We sought the pressure at which the volume per atom of Cd3Hg2Te5 (R3m) reaches 36.0 Å³, within 0.1 Å³, using PBE calculations in VASP. Only the settings 0, 0.5, 1 and 1.5 GPa are accessible in the present set of runs.

A first calculation at 0 GPa results in 36.5 Å³. At this stage the result was too high. It is known that pressure lowers the volume per atom, so 1 GPa was chosen next, giving 35.5 Å³.

At 0.5 GPa, the setting closest to the linear estimate of 0.50 GPa, the result is 36.0 Å³. No further settings were tried, as this value falls within the tolerance. The search thus required three runs.